At which strain along [0001] under uniaxial stress does Ba2NdSbO6 (R-3) reach a volume per atom of 16.23 Å³, within 0.01 Å³? We settle this with CHGNet 0.3.0 calculations done in the chgnet package. The setup allows runs at -3.6, -2.4, -1.2 and 0 % only, and nothing in between.

The first run, at −2.4 %, gives 16.16 Å³. Our current value was too low. Physics helps here: stretching a crystal usually gives it more volume. That fixes the side of the next setting, −1.2 %, and the run there gave 16.23 Å³. This lies close enough to the target value of 16.23 Å³, so no further runs are needed.